### Going through crystals with the rock-salt structure for one with the wanted minimum direct gap

We want a crystal with a minimum direct gap of 4.13 eV, within 0.30 eV, from a list of 14 crystals with the rock-salt structure. Method: TASK, program: GPAW 26.7.0, one candidate per run. The crystal structures were relaxed beforehand with r2SCAN.

Known mean atomic mass values for the candidates:

```
candidate	mean atomic mass (u)
InCl	75.1
SrS	59.8
NaCl	29.2
KCl	37.3
GeSe	75.8
BaSe	108.2
MgTe	76.0
SnTe	123.2
PbS	119.6
RbCl	60.5
TlCl	119.9
CaO	28.0
MgSe	51.6
LiCl	21.2
```

The choice is guided by earlier results for crystals with the rock-salt structure, where a higher mean atomic mass mostly came with a smaller minimum direct gap.

The first run is RbCl, giving 8.46 eV.

The last result is above the target, so the search moves to a higher mean atomic mass. BaSe, with 108.2 u, gives 3.71 eV.

That falls short. Trying a lower mean atomic mass with MgTe (76.0 u) gives 4.31 eV.

That settles it: this is the crystal we were looking for.